Here the question is at what biaxial strain in the (001) plane the minimum direct gap of ScAl2GaN4 (Pm) comes to 3.337 eV within 0.008 eV, and it is answered by LDA calculations run in SIESTA. For every crystal, the structure entering these calculations had first been relaxed with PBE. Only the settings -1.6, -0.8, 0, +0.8 and +1.6 % were accessible in the calculations.

Starting at 0 %, the calculation yields 3.306 eV. With the result too low and no direction yet known, a second calculation at +1.6 % gives 3.207 eV.

A linear estimate from the last two points puts the target near -0.50 %, so the next run is at -0.8 %, the closest available setting. It yields 3.341 eV. That is close enough to 3.337 eV, and the search concludes after three runs.